The aim was to find the pressure at which the lattice parameter c of Sr2MgWO6 (I4/m) reached 7.925 Å, within 0.010 Å. Each run was a PBE calculation in SIESTA. The settings open to the runs were limited to 0, 5, 10 and 20 GPa.

A first run was made at 0 GPa, giving 8.077 Å.

The value so far was too high. Since pressure usually shortens the lattice parameters, the next run used 10 GPa, which gave 7.923 Å. Since this lay within the tolerance, the search was complete.